## A search through films with (010) faces for a given density of states near the Fermi level

We search 15 films with (010) faces for a density of states near the Fermi level of 0.36 states/eV per atom, within 0.02 states/eV per atom. Each candidate needs its own calculation. These use PBE in Quantum ESPRESSO.

The mean nearest-neighbour distance of each candidate was calculated earlier. The next table gives these values.

| candidate | crystal structure | film | mean nearest-neighbour distance (Å) |
|---|---|---|---|
| NbMo(010) | Cmmm | 9.2 Å | 2.734 |
| ZrGe(010) | Pnma | 7.9 Å | 2.655 |
| HfSi(010) | NiAs type | 9.7 Å | 2.677 |
| Ni2SiGe(010) | Pmn2_1 | 16.0 Å | 2.327 |
| AgW2(010) | Fmmm | 11.1 Å | 2.695 |
| ZrHf2MoC4(010) | C2/m | 8.1 Å | 2.151 |
| Cs2ZrAsP(010) | Immm | 10.7 Å | 2.944 |
| PdPtGe2(010) | Pmn2_1 | 11.6 Å | 2.519 |
| HfTa2NbO8(010) | Imm2 | 10.5 Å | 1.976 |
| AlPd2(010) | Pnma | 8.2 Å | 2.521 |
| WP2(010) | Cmc2_1 | 5.6 Å | 2.318 |
| VW3Si8(010) | Immm | 11.8 Å | 2.552 |
| Ge3Pb3Se2O10(010) | – | 10 Å, Se at the surface | 2.042 |
| Hf4CN(010) | Cmmm | 7.6 Å | 2.234 |
| W4Mo(010) | Fmmm | 6.8 Å | 2.691 |

Earlier data on films with (010) faces help here. In these, the density of states near the Fermi level is mostly higher where the mean nearest-neighbour distance is larger. This tells us which candidate to try.

Hf4CN(010) is calculated first. Its density of states near the Fermi level is 0.84 states/eV per atom. The result is above the target. The next candidate should have a smaller mean nearest-neighbour distance. We take Ge3Pb3Se2O10(010), whose mean nearest-neighbour distance is 2.042 Å. It gives 0.33 states/eV per atom. The result is below the target. The next candidate should have a larger mean nearest-neighbour distance. We take ZrHf2MoC4(010), whose mean nearest-neighbour distance is 2.151 Å. It gives 0.35 states/eV per atom. This is the crystal we were looking for. The search stops here.